For BiSbO4 (Cmmm), the pressure is sought at which the lattice parameter b equals 7.2243 Å within 0.0100 Å. All runs use PBEsol in SIESTA 5.4.2. Calculations are available only at the following settings: 0, 4, 8 and 12 GPa.

The search begins at 0 GPa, with a result of 7.3867 Å.

It is known that pressure usually shortens the lattice parameters. With the current value too high, the next run uses 4 GPa and yields 7.2953 Å.

On a straight line through the previous two results the target falls at about 7.1 GPa. Running at 8 GPa, the nearest setting, gives 7.2194 Å.

That result meets the target of 7.2243 Å within the tolerance, so no further runs are needed.